## Dependence of the minimum direct gap of AlGaIn2O6 (P-6m2) on the pressure

Which pressure brings the minimum direct gap of AlGaIn2O6 (P-6m2) to 1.99 eV, within 0.02 eV, was established by successive PBE calculations with Quantum ESPRESSO. Calculations are available only at 0, 3, 6 and 9 GPa, so the search is confined to these settings.

The search begins at 6 GPa, where the value is 2.24 eV. This is too high, and a single run does not show in which direction to move, so a second calculation is made at 9 GPa. It gives 2.36 eV.

Drawing a straight line through the last two points suggests a setting of about -0.3 GPa. The calculation at 0 GPa, the nearest possible value, gives 1.99 eV. That result falls within the tolerance, which brought the search to an end.

A summary of every run described above, listed in chronological order, is provided in the table below.

| pressure (GPa) | minimum direct gap (eV) |
|---|---|
| 6 | 2.24 |
| 9 | 2.36 |
| 0 | 1.99 |